Which of these 10 crystals of four elements has a degree of spin polarisation near the Fermi level of 99 %, give or take 3 %? We work through them one by one with PBEsol runs in GPAW. Each candidate's volume per atom is known from previous calculations and listed below.

```
candidate	structure	volume per atom (Å³)
TiCdH3F3	Pmmm	15.006
BaCrTeS	Pmm2	27.776
FeNi5PdRe	P4/mmm	11.625
KMnCu3S4	P-43m	20.401
HfRuPb2O6	I4mm	13.054
MnFeW4B4	P4/m	10.361
ZnNiAuRh	F-43m	13.573
Mn3GaCo3Ge	P4mm	11.523
FeNiPtIr	P2/m	13.019
Co3NiCu3Hg	P-6m2	12.018
```

Earlier work on crystals of four elements suggests a rule of thumb: where the volume per atom is larger, the degree of spin polarisation near the Fermi level is mostly higher too. We follow it here. We started with HfRuPb2O6. Its degree of spin polarisation near the Fermi level comes out at 80 %. Too low, so we chose TiCdH3F3, with a larger volume per atom of 15.006 Å³. It gives 61 %. The result for TiCdH3F3 goes against the guide, so there is more at play than volume per atom. We keep going. To bring the value up toward the target, a larger volume per atom was tried: KMnCu3S4, at 20.401 Å³, which gave 100 %. So this crystal is the one the search was after. Done after three runs.